Effect of strain along [001] under uniaxial stress on the mean nearest-neighbour distance of Ta3Nb3AsP5 (Cm), with a target value in view

The aim is to find the strain along [001] under uniaxial stress at which Ta3Nb3AsP5 (Cm) has a mean nearest-neighbour distance of 2.5124 Å, to within 0.0007 Å. I use PBEsol in VASP. The settings I can compute are limited to -3.6, -2.4, -1.2 and 0 %.

Run one, at 0 %: 2.5166 Å.

My current result is too high, and stretching a crystal usually moves its atoms apart. I therefore chose -1.2 % and obtained 2.5122 Å.

It matches the target of 2.5124 Å within the tolerance. Search complete.

Between the runs, an interpolation puts the exact value of 2.5124 Å at about -1.15 %.